For GaCo4Ge3 (Pmc2_1), we look for the pressure at which the volume per atom equals 13.121 Å³ within a tolerance of 0.030 Å³. The answer is found by running PET-OMat-S calculations in UPET 0.3.1 at several settings. The settings available for runs are 0, 1.5, 3, 4.5 and 6 GPa, and each run uses exactly one of them.

At 0 GPa, the starting point, the calculation yields 13.339 Å³. The value so far was too high, and since pressure lowers the volume per atom, the search moved to 1.5 GPa, which gave 13.197 Å³. Drawing a straight line through the two most recent results puts the target at about 2.3 GPa. The closest setting that can be used is 3 GPa, which gives 13.064 Å³. No available setting gives a result within the tolerance of the target. The two neighbouring settings 1.5 GPa and 3 GPa bracket 13.121 Å³, and the closer of them, 3 GPa, gives 13.064 Å³. A straight line between their results would reach the target at about 2.4 GPa.